**Target minimum optical phonon frequency of YSc (WC type): search over biaxial strain in the (0001) plane**

Sought: the biaxial strain in the (0001) plane that gives YSc (WC type) a minimum optical phonon frequency of 117.1 cm⁻¹, within 0.4 cm⁻¹. All runs were made with PBEsol in Quantum ESPRESSO 7.5. No settings other than -2.4, -1.2, 0, +1.2 and +2.4 % were considered in the calculations.

At 0 %, the first run yields 113.6 cm⁻¹. As the value is too low and a single run gives no direction, a further run at +2.4 % is required. It gives 118.4 cm⁻¹. The target is estimated at about +1.7 % by a straight line through the two latest runs. The nearest setting that can be used is +1.2 %, and it gives 116.3 cm⁻¹. No setting met the tolerance. The target 117.1 cm⁻¹ lies between the results for the neighbouring settings +1.2 % and +2.4 %, but neither result falls within the tolerance. The closest result, 116.3 cm⁻¹, was obtained with +1.2 %. A linear interpolation between the two results reaches the target at about +1.7 %.